Which of 9 crystals of space group P6_3/mmc has a maximum zone-centre phonon frequency without LO shift of 315.15 cm⁻¹, within 20.00 cm⁻¹, is examined here with PET-OMAD-S in UPET, the maximum zone-centre phonon frequency without LO shift being calculated for one candidate at a time. The following table lists the candidates together with their mean nearest-neighbour distance, taken from earlier calculations.

```
candidate,mean nearest-neighbour distance (Å)
LiO,1.7836
AgGeB,2.3225
Sc2In,2.9535
BaNiS3,2.4583
Ti2GaSi,2.5304
AgPbB,2.5632
AgSnB,2.4902
KLiTe,3.0185
KAuTe,3.0133
```

Among crystals of space group P6_3/mmc, a larger mean nearest-neighbour distance has been found in earlier results to go mostly with a lower maximum zone-centre phonon frequency without LO shift, and the selection was guided accordingly.

The first crystal examined is AgGeB, and its maximum zone-centre phonon frequency without LO shift is 660.58 cm⁻¹. This result is too high, so a crystal with a larger mean nearest-neighbour distance is taken next: Sc2In, with a mean nearest-neighbour distance of 2.9535 Å. It gives 222.31 cm⁻¹. The value is too low, and AgPbB, having a smaller mean nearest-neighbour distance of 2.5632 Å, is therefore examined. It gives 492.82 cm⁻¹. After three runs, the search was concluded without a match. A mean nearest-neighbour distance between 2.5632 Å and 2.9535 Å is indicated for the sought crystal by the guiding rule and the data collected, but no untried candidate lies within that range. The nearest result was that of Sc2In, 222.31 cm⁻¹.